## Selection by minimum direct gap among crystals of three elements

The aim is to find which of 11 crystals of three elements has a minimum direct gap of 1.8 eV, within 0.2 eV. The minimum direct gap is calculated for one candidate at a time with LDA+SOC in GPAW 26.7.0. The structures used here had been relaxed previously with a separate method, PBEsol.

Known values of the mean atomic mass for all candidates are given in the table.

<table>
<tr><th>candidate</th><th>structure</th><th>mean atomic mass (u)</th></tr>
<tr><td>Ga4As3P</td><td>Amm2</td><td>66.83</td></tr>
<tr><td>Cs2TiF6</td><td>P-3m1</td><td>47.52</td></tr>
<tr><td>LiLuF4</td><td>I4_1/a</td><td>42.98</td></tr>
<tr><td>HfTiS4</td><td>I-4</td><td>59.10</td></tr>
<tr><td>ScAuSi</td><td>half-Heusler</td><td>90.00</td></tr>
<tr><td>Zn3TeSe2</td><td>I-4m2</td><td>80.28</td></tr>
<tr><td>Al2GaSb3</td><td>P3m1</td><td>81.49</td></tr>
<tr><td>Al2GaP3</td><td>P3m1</td><td>36.10</td></tr>
<tr><td>GaAlP2</td><td>P-4m2</td><td>39.66</td></tr>
<tr><td>Ga2BP3</td><td>P3m1</td><td>40.53</td></tr>
<tr><td>ScNiSb</td><td>half-Heusler</td><td>75.14</td></tr>
</table>

The choice was guided by a trend found in earlier results for crystals of three elements: where the mean atomic mass is higher, the minimum direct gap is mostly smaller.

The first calculation, for Ga4As3P, yields a minimum direct gap of 0.5 eV.

The value falls short of the target. The next candidate therefore has a lower mean atomic mass: HfTiS4, at 59.10 u, which gives 1.9 eV.

The target is met by HfTiS4, at 1.9 eV, after two runs.